Among 13 crystals of space group R3m, we look for an elastic constant C33 of 174.65 GPa, within 5.00 GPa. Calculations with r2SCAN in VASP 6.6.1 handle one candidate at a time.

For each candidate, the mean nearest-neighbour distance comes from earlier calculations. They are listed below.

| candidate | mean nearest-neighbour distance (Å) |
|---|---|
| Al3GaSbAs3 | 2.49 |
| AgSbS2 | 2.57 |
| GaHgSbTe | 2.68 |
| Al3GaAs3P | 2.42 |
| HgCdSe2 | 2.67 |
| GaInSb2 | 2.71 |
| MgTe | 2.80 |
| MgSe | 2.57 |
| Al2SbAs | 2.52 |
| InBSbP | 2.20 |
| InBP2 | 2.13 |
| AlCdSbSe | 2.55 |
| RbClO3 | 1.80 |

The choice of candidates draws on a trend seen in crystals of space group R3m. There, a larger mean nearest-neighbour distance mostly goes with a lower elastic constant C33. The search opens with HgCdSe2. Its elastic constant C33 is 79.47 GPa. The result falls short. We turn to a crystal with a smaller mean nearest-neighbour distance: InBSbP, at 2.20 Å. Its result is 188.98 GPa. That is too high, so the next candidate should have a larger mean nearest-neighbour distance. The choice is Al3GaAs3P, whose mean nearest-neighbour distance is 2.42 Å. It gives 160.03 GPa. The search ends here without a match. Judging by the results so far and the rule that guided the search, the wanted crystal should have a mean nearest-neighbour distance between 2.20 Å and 2.42 Å. None of the untried candidates falls in that range. The closest result came from InBSbP, with 188.98 GPa.